Among 12 crystals that contain sulfur, we look for one with a band gap of 1.880 eV, within 0.100 eV. The band gap is calculated with GLLB-SC in GPAW for one candidate after another. The atomic positions and cell shapes come from an earlier relaxation with PBEsol.

We start from the mean atomic mass of the candidates, known in advance and given in the following table.

| candidate | structure | mean atomic mass (u) |
|---|---|---|
| CdS | NiAs type | 72.2 |
| ZnCdHg2S4 | Pm | 88.4 |
| SiGeSn2Se4S4 | C2 | 65.2 |
| Zn5SeS4 | Cm | 53.4 |
| BeHgS2 | R3m | 68.4 |
| ZnS | zinc blende | 48.7 |
| CdPb4SeS4 | Cm | 114.8 |
| Mg2Pb2SeS3 | P3m1 | 79.8 |
| Sc2Cu2SeS3 | C2 | 49.0 |
| Zn4Te2SeS | Cm | 78.5 |
| Sr2TeS | P4/mmm | 83.7 |
| HgPb4SeS4 | Cm | 123.7 |

We let earlier results for crystals that contain sulfur guide the choice. In those, a higher mean atomic mass mostly came with a smaller band gap.

1. The search opens with Sc2Cu2SeS3. Its band gap is 2.655 eV.
2. This is too high, so we turn to a crystal with a higher mean atomic mass: BeHgS2, whose mean atomic mass is 68.4 u. It gives 1.917 eV.

That is close enough to the target of 1.880 eV, so this crystal is our answer.